**Finding the pressure that gives LiF (rock salt) a chosen effective electron mass**

Using LDA in Elk 10.4.9, we look for the pressure at which LiF (rock salt) has an effective electron mass of 1.02 mₑ, give or take 0.01 mₑ. We did not relax the structures with the same method: that step was done with PBEsol. In this workflow the setting can take the values 0, 3, 6 and 12 GPa and nothing in between.

A first run at 3 GPa yields 0.94 mₑ. This is below the target, and one run does not show which way to go, so a second run is made at 6 GPa. It gives 0.97 mₑ. A straight line through the last two runs reaches the target at about 11.0 GPa. The nearest setting available is 12 GPa, which gives 1.02 mₑ. That is close enough to 1.02 mₑ to fall within the tolerance, and the search stops after three runs.